To find a crystal with a volume per atom of 26.585 Å³, within 0.700 Å³, among 12 crystals of space group R3m, the candidates are calculated successively with PBE in VASP.

The table below gives the mean atomic mass of every candidate, which is known in advance.

```
candidate    mean atomic mass (u)
MgFe4NiO8                   31.03
Ge4Te3S                     88.17
Ga2In2Bi3As                133.87
TaNb2WSi4                   82.87
Ga5As2P3                    59.14
Ga6InSb4As3                 88.93
NbWSiC                      79.21
K3Li3AsP                    30.50
CdS                         72.23
ScAl2InN4                   33.72
Mg5Zn3S8                    35.88
Al3Ga2As3P2                 50.71
```

The choice is guided by a trend in earlier results for crystals of space group R3m: those with a higher mean atomic mass mostly show a larger volume per atom. For Al3Ga2As3P2, the first candidate, the calculation yields 22.482 Å³. Being too low, this value points to a crystal with a higher mean atomic mass. CdS, with 72.23 u, is calculated next and gives 26.104 Å³. With this value, the crystal meets the target of 26.585 Å³ and the search is complete after two runs.